Finding the isotropic strain at which BP (zinc blende) reaches a target band gap

At what isotropic strain is the band gap of BP (zinc blende) 1.16 eV, to within 0.01 eV? We find out with LDA calculations in the unnamed code. Runs are possible only at -3, -2.5, -2, -1.5, -1, -0.5, 0, +0.5, +1, +1.5, +2, +2.5 and +3 %.

The first try uses −2 % and yields 1.07 eV. The result falls short of the target. With one run the direction is unknown, so the next run uses +0.5 %, which gives 1.16 eV. That is within the tolerance. The search ends after two runs.